### Finding the share of Zn replaced by Hg that gives ZnS (zinc blende) a chosen volume per atom

At which share of Zn replaced by Hg does the volume per atom of ZnS (zinc blende) come to 21.026 Å³, within 0.300 Å³? We determine this with r2SCAN in VASP 6.6.1. Only the settings 0, 25, 50, 75 and 100 % are open to calculation.

The search begins at 75 %, where the result is 24.317 Å³. The result exceeds the target, but one run alone does not indicate the direction. A second run at 50 % gives 22.612 Å³. Drawing a straight line through the last two results, we expect the target at about 27 %. The nearest setting, 25 %, yields 21.030 Å³. This lies within the tolerance of the target, so the search ends.

All runs discussed above appear below, listed in the order in which they ran.

\begin{tabular}{lr}
\hline
share replaced (\%) & volume per atom (Å³) \\
\hline
75 & 24.317 \\
50 & 22.612 \\
25 & 21.030 \\
\hline
\end{tabular}